# Selecting from crystals that contain gallium by band gap

Calculations with r2SCAN in VASP, one candidate at a time, look for a band gap of 0.43 eV within 0.09 eV among 12 crystals that contain gallium. From previous calculations, the candidates have the following mean nearest-neighbour distances:

| candidate | mean nearest-neighbour distance (Å) |
|---|---|
| GaRe3 (Cmcm) | 2.619 |
| GaInP2 (R3m) | 2.409 |
| Al3Ga3Sb4As2 (Pm) | 2.558 |
| ScAl6Ga4InN12 (P1) | 1.911 |
| GaAlAs2 (R-3m) | 2.639 |
| Ga2InAs3 (Pm) | 2.483 |
| AlGa3Te2Se2S2 (P1) | 2.383 |
| AlGaRu2 (Heusler) | 2.590 |
| Al2Ga3As5 (I-4m2) | 2.454 |
| GaRu3 (Cu3Au type) | 2.691 |
| GaHgSe2 (R-3m) | 2.736 |
| AlGa3InAsP4 (Cm) | 2.388 |

In earlier results for crystals that contain gallium, mean nearest-neighbour distances and band gaps mostly move in opposite directions: a larger mean nearest-neighbour distance usually means a smaller band gap. This guides the choice.

First candidate: GaHgSe2, 0.00 eV.

Since the target is undershot, the next candidate is GaRe3, whose mean nearest-neighbour distance is smaller at 2.619 Å, and it returns 0.00 eV.

Below the target, so a smaller mean nearest-neighbour distance is tried next. Al3Ga3Sb4As2, at 2.558 Å, gives 0.19 eV.

A straight line through the last two results puts the target at a mean nearest-neighbour distance of about 2.481 Å. Nearest among those left is Ga2InAs3 (2.483 Å), giving 0.41 eV.

This crystal is the one looked for, and the search ends here.